### Picking a crystal by Fermi velocity among crystals of three elements

Which of 8 crystals of three elements has a Fermi velocity of 6.31 ×10⁵ m/s, within 0.03 ×10⁵ m/s? The Fermi velocity is calculated with PW91 in FLEUR, one candidate at a time. Before these calculations, the structures had been relaxed with another method, r2SCAN.

The mean atomic mass of each candidate is already known and is listed below:

```json
[
  {"candidate": "HgPbTe2 (R-3m)", "mean atomic mass (u)": 166},
  {"candidate": "CuPbSe2 (P4/mmm)", "mean atomic mass (u)": 107},
  {"candidate": "WMoC2 (Pmm2)", "mean atomic mass (u)": 76},
  {"candidate": "HgPbSe2 (R-3m)", "mean atomic mass (u)": 141},
  {"candidate": "CuPbS2 (P4/mmm)", "mean atomic mass (u)": 84},
  {"candidate": "BSbN2 (R3m)", "mean atomic mass (u)": 40},
  {"candidate": "ZnCuSe2 (R3m)", "mean atomic mass (u)": 72},
  {"candidate": "AlWN2 (P3m1)", "mean atomic mass (u)": 60}
]
```

The choice is guided by earlier results for crystals of three elements, where a higher Fermi velocity is mostly found together with a higher mean atomic mass.

We start with CuPbSe2. Its Fermi velocity comes out as 5.12 ×10⁵ m/s. Since the result is too low, we pick a crystal with a higher mean atomic mass, namely HgPbSe2 (141 u), and get 4.69 ×10⁵ m/s. The result for HgPbSe2 moved away from the target, against the rule of thumb, so mean atomic mass is not all that counts. The search goes on. With the value below the target, HgPbTe2 is chosen for its higher mean atomic mass of 166 u. It yields 6.31 ×10⁵ m/s. Since the result lies within the tolerance, the search is over and this crystal is the one sought.